The question is which pressure gives AlTlAs2 (P4/mmm) a volume per atom of 21.3 Å³, with a tolerance of 0.1 Å³. Runs with PET-MAD-S 1.6 in UPET 0.3.1 settle it. The setting must come from the list 0, 1.5, 3 and 4.5 GPa, as these are the only values at which a run is possible.

The first run, at 0 GPa, gives 22.5 Å³. The value so far is too high. Since pressure lowers the volume per atom, the next run moves to 3 GPa, which gives 21.3 Å³. This lies within the tolerance, and the search ends after two runs.